**Target lattice parameter b of Nb2AsP (Cm) reached through the share of Nb replaced by Ta**

At which share of Nb replaced by Ta does the lattice parameter b of Nb2AsP (Cm) come to 3.3905 Å, within 0.0005 Å? This is determined with PET-MAD-S 1.6 in UPET. Calculations are available for 0, 25, 50, 75 and 100 % only.

The first calculation, at 75 %, results in 3.3934 Å. With the value too high and only one run available, the direction is unknown. A second run is therefore made at 50 %, giving 3.3976 Å. Linear estimation from the last two results gives about 92 %. At 100 %, the nearest setting available, 3.3902 Å is obtained. This is within the tolerance, and the search is ended.